For KGeAsCl2 (P-6m2), we look for the pressure that gives a density of states near the Fermi level of 1.13 states/eV per atom (within 0.01 states/eV per atom). Calculations with PBE in VASP 6.6.1 will tell us. Our choice is limited to 0, 1.5, 3 and 4.5 GPa. Any other setting is outside what we can compute.

Run one, at 0 GPa, gives 1.17 states/eV per atom. The first run sat at the edge of the available settings. Its result was too high, so every remaining candidate lies on one side. We try 3 GPa and get 1.09 states/eV per atom. A linear estimate gives about 1.5 GPa. We pick 1.5 GPa, the closest available setting. The run gives 1.13 states/eV per atom. This is within the tolerance, and the search ends. In total we made three runs.